For ZrCrCN (R3m), we look for the biaxial strain in the (0001) plane that brings the volume per atom to 10.185 Å³, allowing a tolerance of 0.010 Å³. Each run is a PBEsol calculation in VASP 6.6.1. The settings open to us are limited to -1.5, -1, -0.5 and 0 %, so only these can be considered.

A first run at −1 % gives a value of 10.261 Å³. The result is too high. Physics helps with the next choice here: stretching a crystal usually gives it more volume. Following this, we move to −1.5 %, which gives 10.191 Å³. This is within the tolerance, so the search ends here.